Of 8 crystals that contain indium, the aim was to identify one with a formation energy of −0.695 eV/atom, to within 0.100 eV/atom. The formation energy was obtained with SevenNet-0+D3(BJ) in SevenNet, candidate by candidate. For each candidate, the mean nearest-neighbour distance from earlier calculations is collected in the table below.

| candidate | mean nearest-neighbour distance (Å) |
|---|---|
| GaIn6Sb7 (R3) | 2.77 |
| Al3InO6 (Pc) | 1.90 |
| LaInO3 (Imma) | 2.20 |
| Ga3InS4 (P3m1) | 2.39 |
| In3As2P (I-4m2) | 2.60 |
| InP (zinc blende) | 2.55 |
| AlGaIn2Se6 (P-6m2) | 2.57 |
| In3BiO6 (R3) | 2.17 |

The choice was guided by earlier results for crystals that contain indium, in which a larger mean nearest-neighbour distance mostly went with a higher formation energy. For the first candidate, LaInO3, the calculation gave a formation energy of −2.607 eV/atom. The result was too low. A candidate with a larger mean nearest-neighbour distance was therefore chosen, GaIn6Sb7 at 2.77 Å, and it gave −0.041 eV/atom. From the last two results, a straight line suggested a mean nearest-neighbour distance of about 2.62 Å. Among those left, In3As2P was nearest at 2.60 Å, and its result was −0.167 eV/atom. This was too high, so a crystal with a smaller mean nearest-neighbour distance was tried next: Ga3InS4, with a mean nearest-neighbour distance of 2.39 Å. It gave −0.675 eV/atom. This crystal met the target within the tolerance, which concluded the search after four runs.